## Control of density in LaPt2B (P6_222) by biaxial strain in the (0001) plane

Using UPET 0.3.1 at the PET-OMAD-S level, we search for the biaxial strain in the (0001) plane at which LaPt2B (P6_222) attains a density of 12.738 g/cm³, to within 0.020 g/cm³. The search is restricted to the discrete settings 0, +1.5, +3 and +4.5 %.

At 0 %, the first run returns 12.981 g/cm³.

The result to date is too high. It is established that stretching a crystal usually lowers its density, so the search continues with +1.5 %, for which a value of 12.857 g/cm³ is obtained.

A linear estimate from the two latest runs gives approximately +2.9 %. Running at the nearest available setting, +3 %, yields 12.746 g/cm³.

This value meets the target within the tolerance, and no further calculations are required.